Search among crystals of space group R-3m that contain sulfur for a target minimum direct gap

The task is to find which of 8 crystals of space group R-3m that contain sulfur has a minimum direct gap of 2.1 eV, within 0.1 eV. The minimum direct gap is calculated for one candidate at a time, with LDA (VWN) in FLEUR MaX-R8.1. The crystal structures had been relaxed with PBEsol before these calculations. The candidates and their known mean atomic mass are listed below.

| candidate | mean atomic mass (u) |
|---|---|
| InTlS2 | 95.83 |
| CsLaS2 | 83.98 |
| NaLaS2 | 56.51 |
| CsBiS2 | 101.50 |
| NaInS2 | 50.48 |
| Pb2SeS | 131.36 |
| RbBiS2 | 89.64 |
| Pb7Se3S4 | 129.68 |

The choice of candidates is guided by earlier results. For crystals of space group R-3m that contain sulfur, those with a higher mean atomic mass mostly have a smaller minimum direct gap.

The first candidate is NaLaS2. Its minimum direct gap comes out as 2.8 eV. This is above the target. The next crystal is CsLaS2, whose mean atomic mass of 83.98 u is higher. It gives 2.4 eV. A straight line through the last two results puts the target at a mean atomic mass of about 104.58 u. Among the remaining candidates, CsBiS2 comes nearest, at 101.50 u. It gives 1.5 eV. A linear estimate from the last two results gives a mean atomic mass of about 89.82 u. The closest remaining candidate is RbBiS2, with 89.64 u. Its result is 1.6 eV. The mean atomic mass of the wanted crystal is expected between 83.98 u and 89.64 u. This follows from the results so far and the rule used in the search. No untried candidate falls between these values. The search closes after four runs. The nearest result is that of CsLaS2, at 2.4 eV.